I ran GFN1-xTB in tblite 0.8.0 to find the pressure at which B6AsN5 (Cm) reaches a lattice parameter a of 9.9552 Å. The tolerance was 0.0050 Å. I can only run it at 0, 4, 8 and 12 GPa.

I started at 4 GPa. That gives 10.0241 Å. The current value is too high. The relevant fact here is that pressure usually shortens the lattice parameters. Following it, the next setting is 12 GPa. That run gives 9.9569 Å. This is close enough to 9.9552 Å. The search ends after two runs.